## Screening crystals of space group R3m for a target elastic constant C33

Which of the 15 crystals of space group R3m reaches an elastic constant C33 of 134 GPa, within 10 GPa? To answer this, PET-OMAD-S calculations in UPET 0.3.1 are run for one candidate at a time.

Listed below is the volume per atom of every candidate, as obtained in earlier calculations.

| candidate | volume per atom (Å³) |
|---|---|
| Zr3VC2N2 | 11.31 |
| Cd5Te2Se2S | 29.74 |
| CdGeN2 | 13.41 |
| ZrSi6Ge2C5 | 13.71 |
| NaMoSO | 13.34 |
| Y2ScGaN4 | 12.24 |
| Mg4SnTe4Se | 25.77 |
| In2B3N5 | 9.35 |
| AlCuAg | 14.49 |
| ZrNbSiC | 14.76 |
| Ge4SnTe2S3 | 22.90 |
| Ga5SbAs2P2 | 22.68 |
| Si7GeSn2 | 22.87 |
| Zn3BeCd3Se7 | 23.96 |
| Zn5Te2Se3 | 24.61 |

Guiding the choice is a trend seen in earlier results for crystals of space group R3m, where a larger volume per atom mostly goes with a lower elastic constant C33.

The first candidate is Zn5Te2Se3, with an elastic constant C33 of 101 GPa.

Since the result is below the target, the next candidate has a smaller volume per atom. The choice is Ge4SnTe2S3 (22.90 Å³), which gives 45 GPa.

This does not follow the rule of thumb: Ge4SnTe2S3 lies further from the target than before, so more than the volume per atom is involved. The search continues. With the result too low, ZrNbSiC is chosen for its smaller volume per atom of 14.76 Å³. It yields 252 GPa.

Since the result is above the target, the next candidate has a larger volume per atom. The choice is Ga5SbAs2P2 (22.68 Å³), which gives 132 GPa.

Its value matches the target of 134 GPa within the tolerance, so the search ends here.